Among 8 crystals of space group Imm2, one with an estimated Vickers hardness of 4.0 GPa, within 0.4 GPa, is sought. Candidates are calculated one at a time with PBEsol in Quantum ESPRESSO. The bulk modulus of each candidate, known from earlier calculations, is listed below.

\begin{tabular}{lr}
\hline
candidate & bulk modulus (GPa) \\
\hline
In2BP3 & 85.3 \\
Ga2BP3 & 104.5 \\
Al2BP3 & 103.9 \\
AlGa2SbAs2 & 62.6 \\
GaB2P3 & 133.3 \\
B3P2N & 207.4 \\
Al3SbAsP & 69.2 \\
SiSn & 56.6 \\
\hline
\end{tabular}

Among crystals of space group Imm2, a higher bulk modulus has mostly come with a higher estimated Vickers hardness in earlier results, which guides the selection.

First, GaB2P3 is calculated, giving 15.7 GPa.

Too high. Moving to a lower bulk modulus, the next candidate is AlGa2SbAs2 (62.6 GPa), which gives 5.6 GPa.

Since the result lies above the target, the next candidate should have a lower bulk modulus. The choice is SiSn (56.6 GPa), giving 4.2 GPa.

The crystal sought is thus found, its value meeting the target of 4.0 GPa within the tolerance.